At which biaxial strain in the (010) plane would the mean nearest-neighbour distance of Ge2SiN4 (P2_1/m) come to 1.793 Å, within 0.001 Å? This was determined by PBEsol calculations in VASP 6.6.1. Runs were possible only at the following settings: 0, +1, +2 and +3 %.

A first calculation was made at 0 %. The result was 1.777 Å. At this point the result was too low. It is known that stretching a crystal usually moves its atoms apart. The search therefore moved to +1 %, which gave 1.785 Å. From the last two runs, a linear estimate placed the target near +2.0 %. The nearest available setting, +2 %, gave 1.793 Å. This was within the tolerance of the target, and the search ended after three runs.